# Searching crystals that contain zinc for a target minimum direct gap

This section searches 10 crystals that contain zinc for a minimum direct gap of 2.97 eV within 0.10 eV. Each candidate is calculated in turn with PBE0@PBE in GPAW. The calculations start from crystal structures relaxed with PBEsol. The table below lists the known mean atomic mass of every candidate.

\begin{tabular}{lr}
\hline
candidate & mean atomic mass (u) \\
\hline
Mg3ZnO4 (Pmm2) & 25 \\
MgZn2O3 (Cm) & 34 \\
MgZn5S6 (P3m1) & 45 \\
Mg2ZnO3 (C2/m) & 27 \\
ZnHgSeS (R3m) & 94 \\
Zn2AlIn3O8 (R-3m) & 45 \\
MgZnTe2 (P6\_3mc) & 86 \\
ZnP4 (P4\_12\_12) & 38 \\
Zn2SeS (Cm) & 60 \\
ZnBeSe2 (R3m) & 58 \\
\hline
\end{tabular}

The choice follows a trend from earlier results for crystals that contain zinc: where the mean atomic mass is higher, the minimum direct gap is mostly smaller.

The search starts at MgZn2O3, whose minimum direct gap is 3.93 eV. The result is too high. A higher mean atomic mass points to ZnBeSe2, with 58 u, and the calculation gives 4.13 eV. The result for ZnBeSe2 goes against the rule of thumb and away from the target, showing that the mean atomic mass does not settle the question alone. To bring the result down, we take a crystal with a higher mean atomic mass, namely MgZnTe2 at 86 u. Its result is 2.96 eV. The value lies within the tolerance, so this is the crystal in question and no further candidates need checking.